**Tuning the effective electron mass of Bi2S3 (Pnma) through the strain along [010] under uniaxial stress**

Our task concerns Bi2S3 (Pnma). We look for the strain along [010] under uniaxial stress at which its effective electron mass is 0.413 mₑ, within 0.005 mₑ. The calculations use LDA and run in SIESTA. The structures used here were not relaxed with the same method. They were relaxed beforehand with PBE+D3(BJ). Only the following settings can be chosen for a run: -1, 0, +1 and +2 %.

First we try +2 %. We obtain 0.396 mₑ. A result that is too low at the outermost setting leaves only one direction open. The subsequent run therefore used 0 %, for which the value was 0.451 mₑ. Let us use a straight line through the last two results. It suggests about +1.4 %. The closest setting we can run is +1 %. The result there is 0.415 mₑ. +1 % is the answer. It gives 0.415 mₑ, which meets the target of 0.413 mₑ. This took three runs.

Here are all the runs from this text, one per row, in the order they were made.

```
strain (%),electron mass (mₑ)
2,0.396
0,0.451
1,0.415
```